Biaxial strain in the (0001) plane needed to reach a target mean nearest-neighbour distance in WMoSe2S2 (P-6m2)

Using PET-OMat-S+D3(BJ) in UPET, we determine at which biaxial strain in the (0001) plane the mean nearest-neighbour distance of WMoSe2S2 (P-6m2) comes to 2.451 Å, within 0.002 Å. The data set covers the settings -3, -1.5, 0, +1.5 and +3 % and no others.

At 0 %, the starting point, the result is 2.468 Å.

The value so far is too high. Since stretching a crystal usually moves its atoms apart, the next setting to try is -3 %, which gives 2.451 Å.

That result is close enough to the target of 2.451 Å, and no further runs are needed.